# Finding the biaxial strain in the (010) plane that gives AuHgPb8 (C222) the wanted in-plane stress

We want the biaxial strain in the (010) plane at which AuHgPb8 (C222) has an in-plane stress of 0.49 GPa, within 0.05 GPa. The calculations for this are done with MACE-MPA-0 in MACE 0.3.16. For this question, the runs are limited to -3, -1.5, +1.5 and +3 %. Other settings cannot be computed here.

The calculation at +1.5 % comes first and gives 0.21 GPa.
The current result is too low. We can use what we know, namely that more stretching needs more tensile stress, to pick +3 % as the next setting. It gives 0.47 GPa.
This result is within the tolerance, and we are done after two runs.